### A search over biaxial strain in the (001) plane for a chosen volume per atom of BaZr2PbO6 (P4/mmm)

To find the biaxial strain in the (001) plane at which BaZr2PbO6 (P4/mmm) had a volume per atom of 14.01 Å³, within 0.02 Å³, a series of LDA calculations was run in SIESTA 5.4.2. The calculations were restricted to the settings -1, -0.5, 0, +0.5 and +1 %, and no other values were accessible.

The first run, at -1 %, gave 13.89 Å³. The value so far was too low. Since stretching a crystal usually gives it more volume, the next run used 0 %, which gave 14.10 Å³.

Drawing a straight line through the last two results placed the target near -0.43 %. The closest setting available was -0.5 %, and it gave 14.00 Å³. Since this fell within the tolerance, the search stopped after three runs.